Matching a set volume per atom among crystals that contain bromine

Using r2SCAN in VASP, candidates from 14 crystals that contain bromine are calculated in turn to find a volume per atom of 29.3 Å³, within 0.5 Å³. Known mean atomic mass of each candidate:

\begin{tabular}{lrr}
\hline
candidate & structure & mean atomic mass (u) \\
\hline
CsCdI2Br & P4/mmm & 115.8 \\
Ca6Bi3Br2Cl & P31m & 88.6 \\
Rb3BrO & Pm-3m & 70.5 \\
Li4IBr3 & Pm-3m & 49.3 \\
CaInBr3 & Pnma & 78.9 \\
HfTiBr6 & Fm-3m & 88.2 \\
Cs3LuBr6 & Fm-3m & 105.3 \\
Na2ZnBr4 & Pnma & 61.6 \\
ZnCd2Br4F2 & Immm & 72.0 \\
TlBr & CsCl type & 142.1 \\
Ca2SnPBr3 & P4/mmm & 67.1 \\
K2PbBr6 & P4/mnc & 85.0 \\
Cs4CdPb3Br12 & Im-3m & 111.2 \\
ZnBe2Br6 & C222 & 62.5 \\
\hline
\end{tabular}

For crystals that contain bromine, earlier calculations found a larger volume per atom mostly where the mean atomic mass is higher. The next candidate is picked on that basis.

First candidate: ZnBe2Br6, with a volume per atom of 34.1 Å³. The value lies above the target. A lower mean atomic mass is called for, and Li4IBr3, at 49.3 u, gives 22.2 Å³. A straight line through the last two results puts the target at a mean atomic mass of about 57.2 u. Of those left, Na2ZnBr4 comes nearest (61.6 u) and gives 29.5 Å³. That matches the target of 29.3 Å³ within the tolerance. Search done after three runs.